Using PBEsol in Quantum ESPRESSO, we calculate the effective electron mass of 11 crystals that contain germanium in sequence until one reaches 0.467 mₑ within 0.020 mₑ.

Previous calculations provide the following values of band gap for the candidates:

```
candidate   structure  band gap (eV)
ZrSi4GeN8       F-43m           2.87
LiGeBSe4          I-4           1.76
ZrSiGeSnO8        I-4           2.70
TiGe2SnO6        P4mm           1.09
SiGe2CN4O2         P1           3.61
Mg3SiGe2N6       P31c           0.57
ZrGeO4           P2/c           3.40
LaTiAlGeO6      F-43m           2.56
Zr3GeO8         P-4m2           1.09
GeSnSeS        Pmc2_1           0.59
Si2GeSn3N8         C2           1.07
```

Earlier results for crystals that contain germanium show that a larger band gap mostly goes with a larger effective electron mass, which guides the choice of candidates.

For Si2GeSn3N8, the first candidate, the effective electron mass comes out as 0.213 mₑ. The value is too low. Next comes LiGeBSe4, with a larger band gap of 1.76 eV, giving 0.654 mₑ. This is too high, so a crystal with a smaller band gap follows: TiGe2SnO6, with 1.09 eV. It gives 0.475 mₑ. With the target of 0.467 mₑ met, this crystal is the one sought, found after three runs.